**Films that contain manganese screened for a target maximum atomic spin moment**

This search covers 12 films that contain manganese. The goal is a maximum atomic spin moment of 3.46 μB, within 0.08 μB. Candidates are calculated one at a time with PBE in Quantum ESPRESSO. Previous calculations provide the mean nearest-neighbour distance for all candidates. They are listed in the following table.

| candidate | crystal structure | film | mean nearest-neighbour distance (Å) |
|---|---|---|---|
| Mn3CoB4(001) | – | 8 Å, Co at the surface | 1.9184 |
| MnZnTe2(10-10) | P-3m1 | 7.1 Å | 2.7763 |
| MnP(100) | Pnma | 7.8 Å | 2.2916 |
| MnPtSb(110) | half-Heusler | 4.4 Å | 2.5683 |
| MnO2(100) | rutile | 6.7 Å | 1.8558 |
| MnZn3(111) | Cu3Au type | 4.4 Å | 2.5980 |
| Mn3FeB4(001) | – | 8 Å, Fe at the surface | 1.9315 |
| Nb3Mn3As4P2(10-10) | – | 9 Å, P at the surface | 2.4819 |
| Mn2NiAg(110) | P4/mmm | 4.1 Å | 2.5216 |
| ScMnAu4(010) | C2/m | 7.2 Å | 2.7374 |
| MnNi3Pt(100) | – | 8 Å, Mn at the surface | 2.5034 |
| MnCoPb(11-20) | P6_3/mmc | 9.0 Å | 2.5677 |

Earlier data on films that contain manganese help here. In these, the maximum atomic spin moment is mostly larger where the mean nearest-neighbour distance is larger. This tells us which candidate to try. We start with Nb3Mn3As4P2(10-10). The result is 3.27 μB. The last result is too low. We therefore try MnCoPb(11-20), whose mean nearest-neighbour distance of 2.5677 Å is larger. This gives 3.50 μB. This is the crystal we were looking for. The search stops here.